### Finding the biaxial strain in the (010) plane that gives MgW (Cmmm) a chosen minimum optical phonon frequency

We want to know at which biaxial strain in the (010) plane the minimum optical phonon frequency of MgW (Cmmm) reaches 100 cm⁻¹, within 1 cm⁻¹. We answer this with PET-OMat-S calculations in UPET 0.3.1. Runs are available at -3, -2, -1 and 0 % and at no other settings.

The search opens with a run at −2 %, which gives 102 cm⁻¹. The result is too high, but a single run says nothing about which way to go. A second run at −1 % gives 107 cm⁻¹.

The direction was wrong. A run at −3 %, on the other side, yields 96 cm⁻¹. Since −3 % and −2 % are neighbours among the available settings and the target of 100 cm⁻¹ lies between their results, there is nothing further to try. Neither result is within the tolerance. The nearer one belongs to −2 %, at 102 cm⁻¹. Interpolating linearly between them, the target would be met at roughly −2.3 %.